### Screening crystals of space group C2/m for a given effective electron mass

Which of these 13 crystals of space group C2/m has an effective electron mass of 0.28 mₑ, within 0.05 mₑ? To find out, we calculate the effective electron mass candidate by candidate, with LDA in GPAW 26.7.0. The crystal structures used here had been relaxed beforehand with PBEsol. The table below summarizes the band gap of each candidate, taken from earlier calculations.

```
candidate,band gap (eV)
MgCd2C3N6,2.36
Si3SnO8,3.32
Ga2HgSe2,0.91
RbK5Cl6,4.77
TiZnO3,3.02
MgV2O6,2.44
Cu2Ag3Cl5,0.59
LiGaSiO4,3.50
In4GeO8,1.02
Si2GePbO8,1.30
Be3CdF8,5.10
Sr2BiSbO6,1.95
Zn3CdF8,2.90
```

To choose among the candidates, we use a trend seen in earlier results for crystals of space group C2/m: those with a larger band gap mostly show a larger effective electron mass. Our starting candidate is In4GeO8. Its effective electron mass turns out to be 0.20 mₑ. We are below the target, and a crystal with a larger band gap comes next: Si2GePbO8, at 1.30 eV. Its result is 0.26 mₑ. This is close enough to the target, so we have found the crystal in question.